The aim of this search is to find the isotropic strain at which the pressure of PtSe2 (CdI2 type) reaches −4.2 GPa, within 0.2 GPa. Each run is an r2SCAN+rVV10 calculation in the unnamed code. The set of settings for which runs can be carried out is fixed to -1.47, -1.03, +1.21, +2.31 and +2.69 %.

The first run, at +1.21 %, gives −2.3 GPa. The next setting follows from the fact that compressing the lattice raises the pressure. Since the value so far is too high, the run is made at +2.31 %, and the result is −4.1 GPa. The search is complete after two runs, because this value is within the tolerance.